This study searches for the biaxial strain in the (010) plane that brings the density of HfTa2Si6 (C222) to 8.49 g/cm³, to within 0.02 g/cm³, using PBE calculations in GPAW 26.7.0. Only the settings 0, +0.8, +1.6 and +2.4 % were available for the runs.

Starting from 0 %, the first result is 8.62 g/cm³. At this point the result is too high. It is known that stretching a crystal usually lowers its density. This points the search toward +1.6 %, where the value is 8.39 g/cm³.

According to a straight line through the previous two runs, the target lies at about +0.90 %. At +0.8 %, the setting closest to this, the calculation gives 8.50 g/cm³. Since this falls within the tolerance, the search is finished.